### Finding the biaxial strain in the (001) plane that gives GeSnO4 (Cmmm) a chosen density

We want to know at which biaxial strain in the (001) plane the density of GeSnO4 (Cmmm) reaches 6.567 g/cm³, within 0.008 g/cm³. We answer this with PBEsol calculations in VASP 6.6.1. Runs are available at -0.5, 0, +0.5 and +1 % and at no other settings.

The first run, at -0.5 %, gives 6.589 g/cm³. The value obtained so far is too high. Since stretching a crystal usually lowers its density, the next run uses +0.5 %, which gives 6.504 g/cm³. The target lies between the results at -0.5 % and +0.5 %, so the next run is at 0 %, between them. It gives 6.547 g/cm³. The search ends without a match. The target of 6.567 g/cm³ falls between the results of -0.5 % and 0 %, which are adjacent among the available settings, yet neither comes within the tolerance. Of the two, 0 % is closer, at 6.547 g/cm³, and linear interpolation puts the target near -0.24 %.